We set out to find which biaxial strain in the (0001) plane gives Al4NiPt3 (R3) a density of 10.982 g/cm³, within 0.030 g/cm³, by calculating with MACE-MPA-0 in MACE 0.3.16. The calculations can only be run at a fixed set of settings, however: -2.4, -1.2, 0, +1.2 and +2.4 %.

Starting at +1.2 %, we obtain 10.853 g/cm³.

Because stretching a crystal usually lowers its density, a value that is too low points towards −1.2 %. Running that setting yields 11.139 g/cm³.

If the last two results are joined by a straight line, the target lies at about +0.1 %. The nearest setting available, 0 %, gives 10.999 g/cm³.

That lies within the tolerance, and no further runs are needed.